At what pressure does the lattice parameter a of SrMnBi2 (I4/mmm) come to 4.490 Å (within 0.006 Å)? To find out, we ran N12 calculations in VASP 6.6.1. Runs can only be done at the following settings: 0, 1.5, 3 and 6 GPa.

Starting at 0 GPa, we get 4.561 Å. Running 1.5 GPa next gives 4.524 Å. The choice of side comes from the fact that pressure usually shortens the lattice parameters, and the value before it was too high. A linear estimate from the last two runs gives about 2.9 GPa. The nearest setting we can use is 3 GPa, and it gives 4.492 Å. With that, the result is inside the tolerance and no further runs are needed.